Screening films that contain oxygen for a wanted ionisation energy

Which of 11 films that contain oxygen has an ionisation energy of 7.73 eV, within 0.10 eV? To answer this, candidates are calculated one after another with PBEsol in the unnamed plane-wave code. The band gap of each candidate is known from earlier calculations and is listed in the table below.

\begin{tabular}{lrrr}
\hline
candidate & crystal structure & film & band gap (eV) \\
\hline
Ba4P2O(110) & Cmce & 16.2 Å & 1.06 \\
MgVO3(010) & Cmcm & 5.1 Å & 0.75 \\
GaInO3(001) & C2/m & 5.9 Å & 0.78 \\
NbAlO4(010) & Pnc2 & 9.2 Å & 2.85 \\
Ag2SeO4(001) & Fddd & 6.3 Å & 0.99 \\
MgZnO2(10-10) & R-3m & 3.5 Å & 1.49 \\
MgTaNbO6(101) & P-42\_1m & 8.4 Å & 2.86 \\
ScIn2Cu3O6(010) & C2/m & 9.8 Å & 0.70 \\
Gd2O3(11-20) & P-3m1 & 7.4 Å & 2.32 \\
SiGeO4(100) & P2\_1 & 4.3 Å & 4.28 \\
ZnMoO4(001) & P2/c & 9.7 Å & 2.69 \\
\hline
\end{tabular}

For films that contain oxygen, earlier results show that a larger band gap mostly goes with a higher ionisation energy, and the choice of candidates followed this trend.

The first candidate is GaInO3(001), and its ionisation energy comes out as 6.66 eV.

Since the value is too low, the next candidate is MgZnO2(10-10), with a larger band gap of 1.49 eV. Its result is 5.47 eV.

The result of MgZnO2(10-10) goes against the rule of thumb and lies further from the target, so the band gap does not explain everything. The search continues. Since the value is too low, the next candidate is MgTaNbO6(101), with a larger band gap of 2.86 eV. Its result is 7.73 eV.

This crystal is therefore the one the search was looking for.